Calculations with PBEsol+D3 in SIESTA were used to locate the strain along the line at right angles to a shortest lattice vector under uniaxial stress at which the ionisation energy of Sb2S2O (single layer) came to 5.35 eV, within 0.01 eV. Only the settings 0, +1.2, +2.4 and +4.8 % were available for the calculations.

The search began at 0 %, which gave 5.26 eV. An extreme setting was used first, and its result was too low. This left settings on one side only. Of these, +1.2 % was calculated next, with a result of 5.28 eV. A straight line through the last two runs reached the target at about +5.4 %. The nearest available setting, +4.8 %, gave 5.35 eV. The target of 5.35 eV was thus met within the tolerance, and no further runs were made.

The following table records every run described above, in chronological order.

| strain (%) | ionisation energy (eV) |
|---|---|
| 0 | 5.26 |
| 1.2 | 5.28 |
| 4.8 | 5.35 |